### Which of the crystals of space group I4_1md has the wanted band gap

We search 15 crystals of space group I4_1md for one whose band gap equals 3.39 eV within 0.20 eV. Each candidate in turn gets a calculation with LAK in VASP 6.6.1. A relaxation with r2SCAN precedes these calculations and supplies the structures.

We start from the mean atomic mass of each candidate, which the table gives:

| candidate | mean atomic mass (u) |
|---|---|
| CaMgHN | 19.8 |
| TaVO4 | 49.3 |
| TaAlO4 | 45.3 |
| TaP | 106.0 |
| ScTaO4 | 48.3 |
| NbN | 53.5 |
| TiTaO4 | 48.8 |
| LaRhAs | 105.6 |
| HfSnO4 | 60.2 |
| YRhAs | 88.9 |
| WSiO4 | 46.0 |
| TaAs | 127.9 |
| TiMoN | 52.6 |
| HfSiO4 | 45.1 |
| MoPbO4 | 61.2 |

To choose among the candidates, the search uses what earlier results show for crystals of space group I4_1md, namely that a higher mean atomic mass mostly comes with a smaller band gap.

The search starts with NbN, whose band gap comes out as 0.65 eV.

A lower mean atomic mass should raise the value, so we try HfSiO4 (45.1 u) and find 4.11 eV.

The last two points, on a straight line, place the target near a mean atomic mass of 46.8 u. We choose WSiO4, whose mean atomic mass of 46.0 u comes closest, and obtain 0.94 eV.

The value falls short, so the search moves to a lower mean atomic mass. TaAlO4, at 45.3 u, returns 3.39 eV.

So the search ends here, with the crystal it looks for.